The question was which of 10 crystals with the cubic perovskite structure that contain oxygen had an effective electron mass of 0.248 mₑ, within 0.010 mₑ. The effective electron mass was calculated for one candidate at a time with TPSS in VASP. Earlier calculations had provided the band gap for every candidate. These values are given in the following table.

```
candidate  band gap (eV)
PbZrO3               2.4
MgZrO3               0.8
HfSnO3               1.8
HfPbO3               2.5
LuYO3                1.0
BaZrO3               3.3
SrZrO3               3.4
YAlO3                2.9
YBO3                 3.0
CaZrO3               3.4
```

The choice was guided by earlier results for crystals with the cubic perovskite structure that contain oxygen, in which a larger band gap mostly went with a larger effective electron mass.

First, CaZrO3 was calculated, with a result of 0.516 mₑ. Since the result was too high, the next candidate was chosen with a smaller band gap. This was HfSnO3 (1.8 eV), which gave 0.240 mₑ. With this result the crystal being looked for had been found, after two runs.